We search 10 crystals of space group Pmc2_1 that contain silicon for a density of 8.99 g/cm³, within 0.08 g/cm³, calculating one candidate at a time with LDA in SIESTA 5.4.2.

We already know the mean atomic mass of every candidate, so we list it here:

| candidate | mean atomic mass (u) |
|---|---|
| PdPtSi2 | 89 |
| TaIrSi2 | 107 |
| VIrSi2 | 75 |
| CoNiSiGe | 55 |
| CoPtSi2 | 78 |
| PdPtSiGe | 101 |
| ZrIrSi2 | 85 |
| NiPtSi2 | 77 |
| NiPtSiGe | 89 |
| TiIrSi2 | 74 |

Here the mean atomic mass helps us. For crystals of space group Pmc2_1 that contain silicon, earlier results show that a higher mean atomic mass mostly means a higher density, so we pick candidates accordingly. First up is TaIrSi2. It comes out at 12.64 g/cm³. That lands too high. We choose TiIrSi2, which has a lower mean atomic mass of 74 u, and get 9.00 g/cm³. This crystal meets 8.99 g/cm³, and we need to look no further.